Locating a desired mean nearest-neighbour distance among crystals that contain tantalum

Here the aim was a mean nearest-neighbour distance of 2.07 Å, within 0.03 Å, among 13 crystals that contain tantalum. Each candidate was calculated in turn at the PBEsol level in VASP.

Each candidate's mean atomic mass, known in advance, appears in the table below.

| candidate | structure | mean atomic mass (u) |
|---|---|---|
| TaWC2 | Pmm2 | 97.20 |
| RbKTa2O6 | C2/m | 58.25 |
| HfTaC2 | P4/nmm | 95.87 |
| Ta2Mo | P-3m1 | 152.62 |
| TaNb2Co8Mo | R3m | 77.85 |
| Ba2TaBiO6 | C2/m | 76.06 |
| Ta3Fe | Fm-3m | 149.67 |
| KNaTa2S6 | P4/mmm | 61.63 |
| Ta3Nb3Co2S12 | P321 | 66.21 |
| TaP | NiAs type | 105.96 |
| Ta2CoO6 | P4_2/mnm | 57.43 |
| TaRhWMo | F-43m | 140.91 |
| TaRuO4 | Pmmm | 57.67 |

Among crystals that contain tantalum, a higher mean atomic mass has mostly gone with a larger mean nearest-neighbour distance in earlier results. The search was guided by this relation.

For Ba2TaBiO6, the first candidate, the calculated mean nearest-neighbour distance is 2.17 Å. Being too high, the value calls for a lower mean atomic mass. For KNaTa2S6, with 61.63 u, the result is 2.59 Å. Against the expected trend, KNaTa2S6 moved the result further from the target. Since the mean atomic mass does not account for everything, we continued. With the value above the target, we turned to Ta2CoO6, whose mean atomic mass is lower at 57.43 u, giving 1.99 Å. With the value below the target, we turned to RbKTa2O6, whose mean atomic mass is higher at 58.25 u, giving 2.07 Å. This crystal is therefore the one sought, and the search ended after four runs.